The search described below seeks the strain along [1-100] under uniaxial stress at which SiC (R3m) has a mean nearest-neighbour distance of 1.878 Å, within 0.001 Å, with every run done with PET-OMat-S in UPET. Runs are available at -2.4, -1.6, -0.8 and 0 % and at no other settings, which means the setting in question can only be one of these.

Starting at -2.4 %, the calculation gives 1.871 Å.

It is known that stretching a crystal usually moves its atoms apart. With the current value too low, this pointed the search toward -1.6 %, and the run there gave 1.878 Å. The result is within the tolerance of the target, which concludes the search.